### Screening crystals that contain indium for a given formation energy

Using PBEsol in VASP, we calculate the formation energy of 12 crystals that contain indium one by one until a value of -0.4896 eV/atom, within 0.0700 eV/atom, is found.

The volume per atom of each candidate is known from earlier calculations and is listed below.

```
candidate          volume per atom (Å³)
In2AsP (Pm)                        26.8
InSb (Immm)                        26.6
ScIn3O6 (R3)                       12.5
In2AuSn2Sb (R3m)                   26.9
LiInO2 (I4_1/amd)                  10.9
Al2In2AsP3 (Pmm2)                  23.4
Ga4In4SbAs6P (Pm)                  25.8
AlIn2B3N6 (Cm)                     10.6
AlIn5Pt3 (P3m1)                    20.9
InAu3Sb (P2/m)                     21.6
Ga3InAs2P2 (Pm)                    22.6
In2O3 (C2/m)                       13.2
```

For crystals that contain indium, earlier results indicate that the formation energy is mostly higher where the volume per atom is larger. This trend guides the search. In2O3 is calculated first and gives a formation energy of -1.5973 eV/atom. This is below the target, so a crystal with a larger volume per atom is next: Ga3InAs2P2, with 22.6 Å³. It gives -0.2823 eV/atom. The linear estimate from the last two results places the target near a volume per atom of 21.1 Å³. The closest remaining candidate is AlIn5Pt3, at 20.9 Å³, which yields -0.5141 eV/atom. The value for AlIn5Pt3, -0.5141 eV/atom, meets the target of -0.4896 eV/atom after three runs.